This entry records a search for the biaxial strain in the (001) plane at which Ti4Al3CoCu8 (P4/mmm) attains a density of 6.674 g/cm³ to within 0.005 g/cm³, using PBEsol in the unnamed code. For this question the available runs cover -1.6, -0.8, 0, +0.8 and +1.6 % only.

The opening run is made at 0 % and comes out at 6.646 g/cm³.

So far the result is too low. It is known that stretching a crystal usually lowers its density, so -1.6 % is the natural next step, and it gives 6.696 g/cm³.

A linear estimate from the last two results puts the target near -0.90 %, so the next run is at -0.8 %, the closest setting available, and gives 6.673 g/cm³.

The value is close enough to the target of 6.674 g/cm³, which ends the search after three runs.